Search over pressure for a target lattice parameter c of Cu4Cl2O (I4/mmm)

The pressure giving a lattice parameter c of 13.50 Å ± 0.06 Å for Cu4Cl2O (I4/mmm) is sought. Runs are made with PBEsol in VASP. Calculations can be carried out at 0, 3, 6 and 9 GPa and at no other settings.

The first run is made at 0 GPa. Result: 14.59 Å.

Because pressure usually shortens the lattice parameters, and the value obtained so far is too high, the search was moved to 6 GPa. This run gave 13.49 Å.

This falls within the tolerance, so no further settings were tried.